Finding the pressure that gives ScGaIn2O6 (P-6m2) a chosen band gap

For ScGaIn2O6 (P-6m2), we look for the pressure that gives a band gap of 3.307 eV, to within 0.020 eV. Each run is an HSEsol calculation in VASP 6.6.1. We did not relax the structures with the same method: that step had already been done with PBE. The choice is restricted to 0, 2, 4, 6 and 8 GPa, since these are the only settings at which a run can be made.

At 0 GPa, the starting point, the result is 3.129 eV. An extreme setting was used first, and it produced a value below what we want. The search can only go one way from there. The next run, with 4 GPa, gives 3.305 eV. That is close enough to the target of 3.307 eV, so we stop.